Calculations with PBEsol in VASP are used to find the share of Sn replaced by Ge that brings the density of SnO2 (Pbcn) to 6.94 g/cm³, within 0.04 g/cm³. Calculations are available only at the following settings: 0, 25, 50, 75 and 100 %.

A first run is made at 25 %. It gives 6.84 g/cm³. The value is too low. With only one run the direction is unknown, so a second run follows at 0 %, giving 6.97 g/cm³.

The value falls inside the tolerance around the target, 6.94 g/cm³, and the search ends. An interpolation between the runs gives about 5.8 % for exactly 6.94 g/cm³.